## Screening crystals that contain indium for a target effective hole mass

This memo tracks a search over 9 crystals that contain indium. Target effective hole mass: 0.253 mₑ, within 0.020 mₑ. Runs use rev-vdW-DF2 in VASP 6.6.1, one crystal at a time. From earlier calculations, the band gap of every candidate is known. It is listed below.

| candidate | structure | band gap (eV) |
|---|---|---|
| GaInS2 | P6_3mc | 0.867 |
| In4Se3S | Cm | 0.298 |
| Ga3InSe4 | Cm | 0.432 |
| InSbS | Pm | 0.690 |
| AlIn2Se3 | P1 | 0.694 |
| AlInAsCl | R3m | 1.160 |
| YGa4InN6 | P3m1 | 0.707 |
| GaIn7S8 | Cm | 0.588 |
| In3Se2S | Cm | 0.335 |

The choice follows a trend seen in earlier results. For crystals that contain indium, those with a larger band gap mostly have a larger effective hole mass. We start with In4Se3S. Result: 0.118 mₑ. Below target. Next candidate: Ga3InSe4, whose band gap is larger at 0.432 eV. Result: 0.142 mₑ. Too low, so we look for a larger band gap. InSbS has 0.690 eV. It gives 0.702 mₑ. Too high. We choose GaIn7S8, with a smaller band gap of 0.588 eV. It gives 0.219 mₑ. Search closed. Based on the results so far and the search rule, the target crystal should have a band gap between 0.588 eV and 0.690 eV. No untried candidate falls in that range. The closest result was that of GaIn7S8, at 0.219 mₑ.